### Which biaxial strain in the (0001) plane yields the wanted volume per atom for MgZn3O4 (P3m1)

At what biaxial strain in the (0001) plane does MgZn3O4 (P3m1) have a volume per atom of 12.186 Å³, within 0.020 Å³? PET-OMat-S+D3(BJ) runs in UPET 0.3.1 are used to find out. At -2, -1, 0, +1 and +2 % a run is possible, and at no other setting.

Run one: -1 %, giving 11.952 Å³.

Because stretching a crystal usually gives it more volume, a value that is too low calls for a move toward +1 %. There the result is 12.197 Å³.

Close enough to 12.186 Å³. The search stops after two runs.